### Search among crystals that contain selenium by effective hole mass

Which of 9 crystals that contain selenium has an effective hole mass of 0.78 mₑ, within 0.04 mₑ? The effective hole mass is calculated for one candidate at a time with optB88-vdW in VASP. Structural relaxation preceded the calculations and was done with PBE+D3(BJ).

Listed below is the band gap for each candidate, as found in earlier calculations.

```
candidate   structure  band gap (eV)
Ga3InSe2S2       P3m1          0.755
Ga7InSe8         P3m1          0.518
MoTeSe         P6_3mc          0.553
Ga2TeSe        P6_3mc          0.301
In2SeS          P-6m2          0.408
WMoTe2Se2          Pm          0.782
W2MoSe3S3          Cm          0.855
GaInSeS         P-6m2          0.520
Al2SeS          P-6m2          1.284
```

In earlier results for crystals that contain selenium, those with a larger band gap were mostly the ones with a larger effective hole mass. This is used to pick the next candidate.

1. A first calculation, for GaInSeS, yields an effective hole mass of 0.34 mₑ.
2. For W2MoSe3S3, chosen for its larger band gap of 0.855 eV after a result that was too low, the calculation gives 0.77 mₑ.

With this crystal found, the search is complete after two runs.